Pressure as a means of setting the volume per atom of Sc3GaO6 (R-3)

The question taken up next concerns Sc3GaO6 (R-3): which pressure gives it a volume per atom of 11.501 Å³, to within 0.040 Å³? It is settled by calculations with PBE in the unnamed plane-wave code. Calculations are available at 0, 3, 6 and 12 GPa and at no other settings.

The first run, at 0 GPa, gives 11.957 Å³.

So far the result is too high. It is known that pressure lowers the volume per atom, and this points the search toward 6 GPa. The value there is 11.479 Å³.

The target of 11.501 Å³ is thereby met within the tolerance, after two runs in all.

If the runs are interpolated, the setting for exactly 11.501 Å³ comes out at about 5.72 GPa.